The aim is to find the pressure for which ScTaSn2O6 (Fm-3m) has a density of 7.05 g/cm³, to within 0.04 g/cm³. Calculations with PBE, carried out in SIESTA, serve this purpose. Calculations can be performed only at the following settings: 0, 5, 10 and 20 GPa.

An initial calculation at 0 GPa yields 6.83 g/cm³. The result so far is too low. The relation that pressure raises the density determines the side on which the search continues, and the calculation at 10 GPa yields 7.21 g/cm³. Drawing a straight line through the two most recent runs gives an estimate of about 5.8 GPa. Of the available settings, 5 GPa lies nearest, and the run there gives 7.03 g/cm³. This value lies within the tolerance, and the search concludes.